## The minimum direct gap of crystals of three elements and the search for a target value

Among 12 crystals of three elements, one with a minimum direct gap of 1.089 eV, within 0.200 eV, is sought. Candidates are calculated one at a time with HSE06@PBE in GPAW. The calculations start from structures already relaxed with PBE.

Known for all candidates is the mean atomic mass, listed here:

```
candidate  structure  mean atomic mass (u)
InSbTe3           Cc                   124
HfSi5N8           Pm                    31
Cd2HgS3       P6_3mc                    87
InAlN2        Pmc2_1                    42
SnPbB12       P4/mmm                    33
HfSn3O8        P-4m2                    55
Zr2HfO6           C2                    51
WMoO6         P4/mmm                    47
In5AsP4          I-4                    77
ZrSiO4            C2                    31
ZrWO5           I4mm                    51
Al5GaP6         P3m1                    33
```

The choice rests on earlier results for crystals of three elements, in which a higher mean atomic mass mostly comes with a smaller minimum direct gap.

The search starts with Zr2HfO6, which gives 6.160 eV. That lies above the target. Choosing a higher mean atomic mass leads to InSbTe3, at 124 u, which gives 1.141 eV. It is therefore the crystal that was sought, and no further candidates need checking.